Which of 15 films that contain strontium has an ionisation energy of 3.967 eV, within 0.090 eV? We answer this by calculating one candidate at a time with PBEsol in the unnamed code. We begin from values obtained in earlier calculations. The mean nearest-neighbour distance of each candidate is shown below.

```
candidate,crystal structure,film,mean nearest-neighbour distance (Å)
Sr2Au2AsP(11-20),P-6m2,4.4 Å,2.6245
Sr2ZnAsP(100),Cmc2_1,8.4 Å,2.5971
RbSrCO3F(11-20),P-6m2,13.2 Å,1.8369
Sr2HfRuO6(100),I4/m,5.6 Å,2.0267
SrZn2Sb2(11-20),P-3m1,6.7 Å,2.7645
SrCu2S2(101),I4/mmm,10.7 Å,2.4249
SrS3(100),Aea2,10.1 Å,2.2925
SrMg2As2(11-20),P-3m1,4.4 Å,2.6772
Sr2MgB2O6(100),C2/m,7.9 Å,1.6519
SrCaZn4P4(010),C2/m,6.0 Å,2.4756
Sr3SiO(001),Pnma,3.5 Å,2.5545
SrAgBiSe3(010),P2_1/m,4.2 Å,2.6700
Sr2ZnBiP(010),P2_1/m,4.5 Å,2.5426
Sr2MgSb2(010),Cmc2_1,8.8 Å,2.9958
Sr2SnO4(110),Cmce,13.0 Å,2.1369
```

Earlier results for films that contain strontium show that those with a larger mean nearest-neighbour distance mostly have a lower ionisation energy. This guides the choice of the next candidate.

We begin with Sr2MgSb2(010). Result: 3.189 eV. That is too low, so a crystal with a smaller mean nearest-neighbour distance is next: Sr2Au2AsP(11-20), with a mean nearest-neighbour distance of 2.6245 Å. It gives 3.659 eV. Joining the two latest results by a straight line, we expect the target near a mean nearest-neighbour distance of 2.3812 Å. We take SrCu2S2(101), whose mean nearest-neighbour distance of 2.4249 Å is nearest, and obtain 4.476 eV. Linear estimate from the last two points: a mean nearest-neighbour distance of about 2.5493 Å. The closest remaining candidate is Sr3SiO(001), at 2.5545 Å, and it yields 2.484 eV. From a linear estimate through the two most recent results, the target should lie at a mean nearest-neighbour distance of about 2.4580 Å. The next candidate is SrCaZn4P4(010), with 2.4756 Å, and it gives 4.094 eV. Too high. The next candidate should have a larger mean nearest-neighbour distance, so we take Sr2ZnBiP(010), whose mean nearest-neighbour distance is 2.5426 Å. Result: 3.961 eV. This value matches the target of 3.967 eV, so the crystal is the one sought, and we stop here.